### Screening crystals of space group P-4m2 that contain nitrogen by density

The task is to find, among 12 crystals of space group P-4m2 that contain nitrogen, a crystal with a density of 5.0 g/cm³, to within 0.1 g/cm³. Each candidate is calculated separately with r2SCAN in VASP 6.6.1.

Below, the candidates are listed with their known mean atomic mass.

```
candidate   mean atomic mass (u)
KLiSnN2                     38.6
In2PN                       68.7
Al4SbP2N                    38.2
Mo8N5                       64.4
In3BP2N2                    55.7
Cu2NF                       40.0
YGaN2                       46.7
Ga2PN                       46.1
AlInB2N4                    27.4
Al2PN                       24.7
B2PN                        16.7
Al2Ga3InN6                  38.5
```

Among crystals of space group P-4m2 that contain nitrogen, a higher mean atomic mass has mostly gone with a higher density in earlier results. The search uses this to choose candidates.

The first candidate is KLiSnN2. Its density comes out as 3.7 g/cm³.

This is too low, so the next candidate has a higher mean atomic mass: YGaN2, with 46.7 u. It gives 5.3 g/cm³.

A straight line through the last two results puts the target at a mean atomic mass of about 45.2 u. Of those left, Ga2PN comes nearest (46.1 u), and it gives 4.9 g/cm³.

The search ends with this crystal, which meets the target after three runs.